Here the aim is to adjust the biaxial strain in the (001) plane until the volume per atom of MnFeNi9Pt (P4mm) comes within 0.02 Å³ of 11.01 Å³. Each run is a calculation with SevenNet-l3i5 in SevenNet 0.13.0. Only the settings -3.6, -2.4, -1.2 and 0 % are available for the calculations.

At 0 %, the calculated value is 11.36 Å³. The value so far is too high. We know that stretching a crystal usually gives it more volume, so the next setting to try is −2.4 %. It gives 11.14 Å³.

A straight line through the last two results reaches the target at about −3.8 %. The nearest available setting is −3.6 %, which gives 11.02 Å³. This lies within the tolerance, and we stop the search at this point.